# Finding the pressure that gives Na2CuCl3 (P-3m1) a chosen mean nearest-neighbour distance

We want to know the pressure at which Na2CuCl3 (P-3m1) has a mean nearest-neighbour distance of 2.595 Å, to within 0.008 Å. The runs below were done with PBEsol in VASP. Results can be looked up for the settings 0, 3, 6 and 12 GPa, but not for any intermediate setting.

The search begins with a run at 0 GPa. The result is 2.656 Å. We know that pressure usually brings the atoms closer together. With the value too high, the next run uses 3 GPa and gives 2.600 Å. With this result the target of 2.595 Å is met, and the search ends.